The task is to set the pressure so that the change in volume per atom of Fe (bcc) is -3.0 %, give or take 0.1 %. We use RPBE calculations in VASP 6.6.1. Only the following settings are possible for the runs: 2, 4, 6 and 8 GPa.

We start at 8 GPa. The result is -3.9 %. The search started at one end of the range, and the result was too low. That leaves only the settings on one side. I chose 4 GPa for the next run. The result was -2.1 %.

Fitting a straight line to the last two runs, we expect the target at about 6.0 GPa. We run at 6 GPa, as close as we can get. The result is -3.0 %. This is within the tolerance, and the search is finished.